# SrF2 (fluorite) with the biaxial strain in the (110) plane varied to match a required volume per atom

The exercise asked at which biaxial strain in the (110) plane the volume per atom of SrF2 (fluorite) reached 16.11 Å³, within 0.04 Å³. Calculations with PBEsol in VASP were used to answer it. Calculations were limited to the settings -1.2, 0, +1.2 and +2.4 %.

A first run was made at 0 %. It gave 15.99 Å³.

The result so far was too low. Since stretching a crystal usually gives it more volume, the next run used +1.2 %, which gave 16.21 Å³.

We found that the target of 16.11 Å³ fell between the results for 0 % and +1.2 %, which were adjacent settings. Neither was within the tolerance. The best available setting was therefore +1.2 %, with 16.21 Å³, and a straight line between the two results suggested about +0.7 %.